This report tracks a search: we vary the share of Si replaced by Zr for SiS2 (CdI2 type) until its mean nearest-neighbour distance reaches 2.432 Å within 0.010 Å, calculating with r2SCAN+rVV10 in the unnamed code. At present the workflow accepts just the settings 0, 25, 50, 75 and 100 %.

We begin with a run at 50 %, which gives 2.388 Å. Since the value is too low and one point gives no direction, we make a second run at 100 %. It yields 2.566 Å.

The target lies between the results at 50 % and 100 %, so we run 75 % next, which lies between them. It gives 2.438 Å. This falls within the tolerance, which completes the search in three runs.